This memo sets out a search among 11 crystals that contain iron for a Young's modulus of 246.05 GPa within 6.00 GPa, calculating one candidate at a time with PBEsol in the unnamed code. Values of volume per atom from earlier calculations are available for all candidates and are given here.

```
candidate,structure,volume per atom (Å³)
Al5Fe3,P4/mmm,12.229
FeNi,P4/mmm,10.762
Ba2FeHgS4,P4/mmm,27.286
MnFePdSi,F-43m,12.254
FeTeSe,Pmn2_1,18.112
MnFe2Pt5,I4/mmm,14.080
MnFeB2,Pmn2_1,7.905
VFeSb,half-Heusler,15.603
MnFeC2O6,R32,9.746
Fe2Ni5Pd,I4/mmm,11.245
AlFe2Sn,R-3m,13.028
```

Past results for crystals that contain iron suggest that a larger volume per atom mostly means a lower Young's modulus, and this is used to guide the search.

Starting with MnFeB2, the Young's modulus comes out at 441.94 GPa. The value exceeds the target. We therefore moved to FeTeSe, whose volume per atom is larger at 18.112 Å³, and obtained 214.69 GPa. The last two results, joined by a straight line, point to a volume per atom of about 16.703 Å³. VFeSb, with 15.603 Å³, is the closest remaining candidate and gives 172.25 GPa. Contrary to the rule of thumb, VFeSb took the value further from the target, which shows that more than the volume per atom is involved. Next comes Al5Fe3, chosen for its smaller volume per atom of 12.229 Å³ because the last result was too low, and it yields 265.50 GPa. From the last two results, a linear estimate puts the target at a volume per atom of roughly 12.933 Å³. Among those left, AlFe2Sn is nearest with 13.028 Å³. It yielded 244.85 GPa. This crystal fits the target, and the search stops here.